### Matching a wanted maximum zone-centre phonon frequency without LO shift among crystals that contain tungsten

This section looks for one among 9 crystals that contain tungsten with a maximum zone-centre phonon frequency without LO shift of 228.5 cm⁻¹, within 20.0 cm⁻¹. Candidates are calculated one at a time with PBE in VASP. Earlier calculations give the volume per atom for every candidate. They are listed below.

| candidate | volume per atom (Å³) |
|---|---|
| HfW2 (cubic Laves) | 18.4 |
| TaWMo2P4 (Pmm2) | 14.9 |
| TaAlWMo (F-43m) | 16.3 |
| TaWMo2 (Heusler) | 16.4 |
| MgZn2WO6 (I4/m) | 11.3 |
| Li6WO6 (R-3) | 10.0 |
| WMoN2 (Pnnm) | 10.2 |
| NbW3 (P2/m) | 16.5 |
| HfWO4 (P2_1) | 11.1 |

The choice is guided by earlier results. For crystals that contain tungsten, those with a larger volume per atom mostly show a lower maximum zone-centre phonon frequency without LO shift.

First, TaAlWMo is calculated. The result is 308.6 cm⁻¹.

Since this is too high, NbW3 is chosen next. Its volume per atom, 16.5 Å³, is larger. It gives 241.4 cm⁻¹.

This crystal is the one sought. The search took two runs.